**Finding a crystal with a target phonon-limited resistivity at 300 K among crystals of space group R-3m**

The question is which of 8 crystals of space group R-3m has a phonon-limited resistivity at 300 K of 5 μΩ cm, within 1 μΩ cm. The phonon-limited resistivity at 300 K is calculated for one candidate at a time with PBEsol in the unnamed plane-wave code.

The table below lists the Drude plasma energy of each candidate, as known from earlier calculations.

```json
[
  {"candidate": "TiTaC2", "Drude plasma energy (eV)": 6.2},
  {"candidate": "Ta2Al3Co", "Drude plasma energy (eV)": 3.6},
  {"candidate": "AlNi", "Drude plasma energy (eV)": 6.4},
  {"candidate": "Hf2C", "Drude plasma energy (eV)": 4.1},
  {"candidate": "AlPt", "Drude plasma energy (eV)": 7.1},
  {"candidate": "Zr2C", "Drude plasma energy (eV)": 3.9},
  {"candidate": "Ti2C", "Drude plasma energy (eV)": 3.7},
  {"candidate": "Ta3Mo2", "Drude plasma energy (eV)": 6.1}
]
```

To choose the next candidate, it helps that for crystals of space group R-3m a higher Drude plasma energy has mostly gone with a lower phonon-limited resistivity at 300 K in earlier results.

For the first calculation I took Zr2C. The result is 22 μΩ cm. Too high, so the next choice is Ta3Mo2, whose Drude plasma energy is higher at 6.1 eV. The result is 9 μΩ cm. Drawing a straight line through the last two points, the target corresponds to a Drude plasma energy near 6.8 eV. The nearest remaining crystal is AlPt (7.1 eV), which gives 5 μΩ cm. That is within tolerance, so this crystal is the answer to the search.